# A search over the strain along [1-100] under uniaxial stress for a desired volume per atom in WMoSe2S2 (P-6m2)

The aim is to determine the strain along [1-100] under uniaxial stress at which the volume per atom of WMoSe2S2 (P-6m2) reaches 19.27 Å³ to within 0.01 Å³. The question is addressed through calculations with r2SCAN+D3(BJ) in VASP 6.6.1. Runs were possible at -0.5, 0, +0.5 and +1 % only, and the discussion below is confined to these settings.

A first run is made at 0 %, yielding 19.15 Å³. At +1 %, the calculation gives 19.27 Å³. This setting was selected because the preceding value was too low and because stretching a crystal usually gives it more volume. The result agrees with the target of 19.27 Å³ to within the tolerance, so no further runs are required.